Searching crystals of space group R3m for a desired transverse speed of sound

We searched 12 crystals of space group R3m for a transverse speed of sound of 4.119 km/s (within 0.100 km/s). The transverse speed of sound of each candidate was computed in turn with PBEsol in Quantum ESPRESSO 7.5.

The mean nearest-neighbour distance of each candidate is known from earlier calculations and is listed below.

<table>
<tr><th>candidate</th><th>mean nearest-neighbour distance (Å)</th></tr>
<tr><td>Al2PN</td><td>2.0266</td></tr>
<tr><td>ScAlN2</td><td>1.9477</td></tr>
<tr><td>GaHgSbTe</td><td>2.6761</td></tr>
<tr><td>B2SbAs</td><td>2.1162</td></tr>
<tr><td>Zn2CdHgS4</td><td>2.3879</td></tr>
<tr><td>AlBAsN</td><td>1.7910</td></tr>
<tr><td>AlBP2</td><td>2.0760</td></tr>
<tr><td>Al4Sb3As</td><td>2.5847</td></tr>
<tr><td>MgHgSe2</td><td>2.5973</td></tr>
<tr><td>YScAl2N4</td><td>2.1622</td></tr>
<tr><td>AlBN2</td><td>1.6419</td></tr>
<tr><td>AlBAs2</td><td>2.1759</td></tr>
</table>

Earlier results for crystals of space group R3m show that those with a larger mean nearest-neighbour distance mostly have a lower transverse speed of sound, and we use this to guide the choice among them. First in line is AlBN2. Its transverse speed of sound is 6.517 km/s. This is too high, so we turn to a crystal with a larger mean nearest-neighbour distance: B2SbAs, whose mean nearest-neighbour distance is 2.1162 Å. It gives 4.192 km/s. This is close enough to 4.119 km/s to satisfy the tolerance, and we take this crystal as the result.